Which of the 11 crystals that contain nitrogen has a minimum direct gap of 2.268 eV, within 0.100 eV, is found by calculating candidates in turn with LAK in VASP. Before these calculations, the structures were relaxed with PBEsol.

The following table lists the mean atomic mass of the candidates, which is known beforehand.

| candidate | mean atomic mass (u) |
|---|---|
| AlGa2N3 (Immm) | 35 |
| Hf3Ge3N8 (P-6) | 62 |
| Si2PbN4 (P2_1/m) | 46 |
| Y2InN3 (Immm) | 56 |
| ZrSi5N8 (I-4) | 25 |
| Ga3AsPN (Cm) | 55 |
| AlGaInN3 (P3m1) | 42 |
| Si3Pb3N8 (R3) | 58 |
| Al2InN3 (C2/m) | 35 |
| ScAl2InN4 (P-42m) | 34 |
| AlGa2In2N5 (R-3m) | 47 |

In earlier results for crystals that contain nitrogen, the mean atomic mass and the minimum direct gap mostly move in opposite directions: a higher mean atomic mass, a smaller minimum direct gap. This trend guides the search among the candidates.

The search begins with Al2InN3, which gives 3.595 eV.

The value is above the target. The next candidate, AlGa2In2N5, has a higher mean atomic mass of 47 u and yields 2.337 eV.

The result is within the tolerance, so this is the crystal that was looked for.